The task is to identify, among 9 crystals of three elements, a crystal whose minimum direct gap equals 0.5 eV within 0.1 eV. Calculations are performed with HSEsol in VASP for one candidate at a time. The crystal structures were taken from an earlier relaxation with PBEsol. The candidates are listed below together with their mean atomic mass, which is known beforehand.

```
candidate           mean atomic mass (u)
CdHgS2 (P-4m2)                     94.28
LiCuI2 (Pmn2_1)                    81.07
MgAs2O6 (P4_2/mnm)                 30.02
AlInTe2 (Pnma)                     99.25
InSbSe3 (Cc)                       94.70
ZrSiC2 (P3m1)                      35.83
GaInS2 (Pmn2_1)                    62.17
Ga3In2Sb5 (I-4m2)                 104.76
AlPS4 (I-4)                        31.03
```

Since earlier results for crystals of three elements show a smaller minimum direct gap mostly accompanying a higher mean atomic mass, this relation serves as a guide in the search.

The first candidate is InSbSe3, for which the minimum direct gap comes out as 1.6 eV.

Since the result lies above the target, we turn to a crystal with a higher mean atomic mass, namely Ga3In2Sb5 at 104.76 u. It gives 0.5 eV.

Since the value falls inside the tolerance, the search ends here with this crystal as the one sought.